Suppose a degree of spin polarisation near the Fermi level of 94 % is required, within 3 %. Which of 9 crystals that contain tellurium provides it? We calculate candidates one at a time, using SIESTA with LDA.

Before starting, we collect the volume per atom of each candidate from earlier calculations in a table.

| candidate | volume per atom (Å³) |
|---|---|
| VMoTeSe3 (P3m1) | 20.32 |
| VTe2 (CdI2 type) | 23.52 |
| VPt2Te6 (C2/m) | 24.56 |
| MnCr3Te4 (P2/m) | 20.35 |
| FePdTe2Se2 (P2/m) | 20.91 |
| CrGeTe2 (Pnnm) | 24.13 |
| Fe2TeSe (P4mm) | 18.28 |
| RbMnTe2 (I-4m2) | 31.38 |
| VSbTe4 (P-6m2) | 26.27 |

Here we rely on earlier results for crystals that contain tellurium, in which a larger volume per atom mostly goes together with a higher degree of spin polarisation near the Fermi level.

The first candidate is VTe2, whose degree of spin polarisation near the Fermi level comes out as 0 %. To bring the value up, the next candidate has a larger volume per atom: RbMnTe2 (31.38 Å³). It returns 95 %. That result matches the target of 94 %, and the search stops after two runs.